Among 15 point defects in crystals that contain silicon, the one with a substitution energy of -1.101 eV, within 0.200 eV, is sought. The substitution energy is calculated for one candidate at a time with PBEsol in VASP 6.6.1. For each candidate, the change in volume per atom has been obtained in earlier calculations. These values are collected in the table below.

```
candidate   crystal structure                      defect  change in volume (%)
NbSiAs                 P4/nmm  Ta-doped, cell of 24 atoms                   0.0
ZnCdSiO4           I2_12_12_1  Al-doped, cell of 28 atoms                   1.0
TaSiC2                   P3m1  Sc-doped, cell of 48 atoms                   0.5
SiBi12O20                 I23   N-doped, cell of 33 atoms                   0.7
ZnSiAs2                 I-42d  Ge-doped, cell of 32 atoms                   0.6
SiO2                   P6_322  Se-doped, cell of 36 atoms                   0.4
Ti3TaSi4                 Pmmm  Al-doped, cell of 32 atoms                   0.3
SrPtSi                  P2_13   K-doped, cell of 24 atoms                   0.5
Si2SnN4                    Pm  Cr-doped, cell of 28 atoms                   1.5
Si4GeSn2C5                 Pm  Al-doped, cell of 24 atoms                  -2.7
Si4Ge5Sn                 Imm2  As-doped, cell of 30 atoms                   0.1
WSiGe                  P4/mmm  Sn-doped, cell of 24 atoms                   2.0
SiGe4Sn3                   Cm  Bi-doped, cell of 32 atoms                   1.0
Si5Ge                    P2/m  As-doped, cell of 24 atoms                  -0.3
Si2Ge                    P3m1  Ga-doped, cell of 24 atoms                   0.5
```

The choice of the next candidate was guided by earlier results for point defects in crystals that contain silicon, according to which the substitution energy mostly rises with the change in volume per atom.

The search is started with Ge-doped ZnSiAs2, which gives 0.185 eV.

As the value exceeds the target, a candidate with a smaller change in volume per atom is chosen, namely Ta-doped NbSiAs (0.0 %), which yields 0.288 eV.

The result for Ta-doped NbSiAs moved away from the target, contrary to the rule of thumb, so the change in volume per atom alone does not determine the outcome. The search is continued. A crystal with a smaller change in volume per atom is required because the result lies above the target. As-doped Si5Ge, with a change in volume per atom of -0.3 %, is calculated next and gives 0.363 eV.

The rule of thumb is not followed by As-doped Si5Ge, whose result moved away from the target. Factors other than the change in volume per atom therefore play a role, and the search is continued. Since the value is too high, the search moves to a smaller change in volume per atom. For Al-doped Si4GeSn2C5, with -2.7 %, -1.122 eV is obtained.

For Al-doped Si4GeSn2C5, the calculated -1.122 eV meets the target of -1.101 eV, so no further candidates are calculated.